Calculations with PBE+D3(BJ) in VASP are used to find the biaxial strain in the (0001) plane at which WS2 (R3m) has a maximum zone-centre phonon frequency without LO shift of 440.5 cm⁻¹, within 1.0 cm⁻¹. The set of permitted settings is limited to -4.5, -3, -1.5 and 0 %.

Starting at 0 %, the run returns 431.3 cm⁻¹. With the first run at an end of the range and its value too low, only one direction is left to explore. The workflow continues with -1.5 %: 438.1 cm⁻¹. The last step went the right way but not far enough. The next run goes further, to -4.5 %, and gives 449.6 cm⁻¹. The target falls between the runs at -4.5 % and -1.5 %. The next run, at -3 %, yields 444.2 cm⁻¹. Between -3 % and -1.5 % the result passes the target of 440.5 cm⁻¹, but both values stay outside the tolerance and no further setting is available. The best result is 438.1 cm⁻¹, at -1.5 %. A straight line through the two results reaches the target at about -2.1 %.

For reference, the runs described above appear below in the order of execution.

```
strain (%)	max. phonon at Γ, no LO shift (cm⁻¹)
0	431.3
-1.5	438.1
-4.5	449.6
-3	444.2
```